To find the biaxial strain in the (010) plane at which the mean nearest-neighbour distance of ScNbSi2 (Pmn2_1) comes to 2.485 Å, give or take 0.004 Å, I did a series of PET-MAD-S 1.6 runs in UPET. Runs are possible at -2.4, -1.2, 0, +1.2 and +2.4 % and at no other settings.

I started at 0 %, which gives 2.522 Å. The result so far is too high. Since stretching a crystal usually moves its atoms apart, I moved to -1.2 %, which gives 2.505 Å. By a straight line through the two latest results the target lies at about -2.6 %. At -2.4 %, the closest available, I get 2.485 Å. That is within the tolerance, so the search ends here.